### Selecting a crystal by minimum direct gap from crystals that contain gallium

To find which of 10 crystals that contain gallium has a minimum direct gap of 0.508 eV within 0.040 eV, I calculated the candidates one by one using VASP at the PBE level. The following table gives the known mean atomic mass for every candidate.

```json
[
  {"candidate": "AlGa5As6 (R3)", "mean atomic mass (u)": 69},
  {"candidate": "Y2Sc3GaN6 (Cm)", "mean atomic mass (u)": 39},
  {"candidate": "YGa3N4 (C2/m)", "mean atomic mass (u)": 44},
  {"candidate": "Sr2GaSbO6 (I4/m)", "mean atomic mass (u)": 46},
  {"candidate": "GaB3Sb2P2 (R3m)", "mean atomic mass (u)": 51},
  {"candidate": "SrGaGeH (P3m1)", "mean atomic mass (u)": 58},
  {"candidate": "Sc2AlGaO6 (R-3)", "mean atomic mass (u)": 28},
  {"candidate": "Sc7GaN8 (R-3m)", "mean atomic mass (u)": 31},
  {"candidate": "GaSbAsP (R3m)", "mean atomic mass (u)": 74},
  {"candidate": "GaInCd2O5 (P6_3/mmc)", "mean atomic mass (u)": 54}
]
```

Among crystals that contain gallium, a higher mean atomic mass has mostly gone with a smaller minimum direct gap in earlier results. This guided the choice of candidates.

I began with Y2Sc3GaN6, which gave 0.836 eV. The value was too high. YGa3N4 has a higher mean atomic mass (44 u) and gave 1.075 eV. The result for YGa3N4 moved away from the target, against the rule of thumb, so the mean atomic mass is not all that counts. As the result was above the target, the next candidate needed a higher mean atomic mass. GaB3Sb2P2, with 51 u, gave 0.521 eV. Its value matches the target of 0.508 eV within the tolerance, so this is the crystal I was looking for.